The band gap of crystals of space group R-3m: a screening study

Calculations with TPSS in VASP are made one candidate at a time to find which of 12 crystals of space group R-3m has a band gap of 3.16 eV, within 0.10 eV. Values of formation energy for all candidates are available from previous calculations:

| candidate | formation energy (eV/atom) |
|---|---|
| CdPbTe2 | -0.3399 |
| AlPt | -0.7762 |
| Ge5Te3Se2 | -0.1538 |
| CeHf | 0.2000 |
| YAlN2 | -1.3502 |
| YSc2GaN4 | -1.4209 |
| LiBi | -0.3821 |
| KYS2 | -1.9902 |
| YSc2InN4 | -1.3705 |
| AuPd | -0.0627 |
| Y4Ti3SnO14 | -3.2291 |
| YGaN2 | -0.8594 |

As a guide, earlier data on crystals of space group R-3m show that the band gap is mostly smaller for those whose formation energy is higher. The first candidate is AuPd, with a calculated band gap of 0.00 eV. The value lies below the target, so Y4Ti3SnO14, whose formation energy is lower at -3.2291 eV/atom, is calculated next. It gives 3.11 eV. The result agrees with the target of 3.16 eV within the tolerance. The search ends with this crystal.